The task is to identify, from 11 crystals that contain aluminium, a crystal whose minimum direct gap equals 2.76 eV within 0.20 eV. I proceed candidate by candidate, calculating the minimum direct gap with revPBE in ABINIT 10.8.3. The crystal structures used here had previously been relaxed with PBE.

The table below gives the mean atomic mass of every candidate, which was known before the search began.

| candidate | structure | mean atomic mass (u) |
|---|---|---|
| InAlN2 | P3m1 | 42.5 |
| ScAlN2 | P3m1 | 25.0 |
| AlN | NiAs type | 20.5 |
| TaAlO4 | I4_1md | 45.3 |
| Al2AsP | R3m | 40.0 |
| AlN | P6_3/mmc | 20.5 |
| AlPO4 | I-4 | 20.3 |
| GaAl3N4 | Pm | 25.8 |
| Al2GaAsP2 | P3m1 | 43.4 |
| YAlN2 | P3m1 | 36.0 |
| Sc2AlIn2N5 | I4mm | 41.7 |

My choice is guided by earlier results for crystals that contain aluminium, in which those with a higher mean atomic mass mostly show a smaller minimum direct gap. For ScAlN2, the first candidate, I obtain 3.15 eV. Since the value exceeds the target, the next candidate should have a higher mean atomic mass. I chose GaAl3N4 (25.8 u) and obtained 3.47 eV. The result for GaAl3N4 does not follow the rule of thumb and lies further from the target. The mean atomic mass is therefore not the only factor, and I continue. As the value is too high, I went on to Al2AsP, whose mean atomic mass of 40.0 u is higher. The calculation gives 2.16 eV. From the last two results, a linear estimate gives a mean atomic mass of about 33.5 u for the target. The candidate left with the closest mean atomic mass is YAlN2 (36.0 u), and it gives 2.59 eV. With this, I have found the crystal sought. The search took four runs.